The search is for a crystal among 14 crystals that contain phosphorus whose shear modulus is 58.1 GPa, within 3.0 GPa. Candidates are calculated one at a time with MACE-MPA-0 in MACE 0.3.16. From earlier calculations, the volumes per atom of the candidates are as follows.

| candidate | volume per atom (Å³) |
|---|---|
| Al3GaIn4P8 (P3m1) | 23.58 |
| Cu3PTe4 (I-42m) | 26.26 |
| Al2B4PN5 (C222) | 8.50 |
| CoW4P (P4/mcc) | 13.72 |
| Al3In2As3P2 (R3m) | 24.44 |
| Si3GeP4SeO (P1) | 20.30 |
| Ga8Sb3As3P2 (P3m1) | 25.26 |
| TiFeP (half-Heusler) | 13.74 |
| Al3P2N (C222) | 16.64 |
| TaNb3P4 (Pm) | 16.94 |
| FeMoSbP (P3m1) | 15.63 |
| AlAuPt10P2 (Pmmm) | 15.53 |
| Al3B2As3P2 (R3m) | 18.80 |
| MnWAsP (P3m1) | 14.21 |

For crystals that contain phosphorus, previous results indicate that the shear modulus is mostly lower where the volume per atom is larger. The search uses this to select candidates.

The calculation for the first candidate, TaNb3P4, yields 43.6 GPa. The result is too low. The next candidate therefore has a smaller volume per atom: MnWAsP, at 14.21 Å³, which gives 99.6 GPa. A straight line through the last two results suggests a volume per atom near 16.23 Å³. Al3P2N, at 16.64 Å³, is the nearest remaining candidate and yields 43.2 GPa. The last two results, joined by a straight line, point to a volume per atom of about 16.00 Å³. The next candidate is FeMoSbP, whose volume per atom of 15.63 Å³ comes closest, and it gives 56.5 GPa. This crystal meets the target, and the search ends after four runs.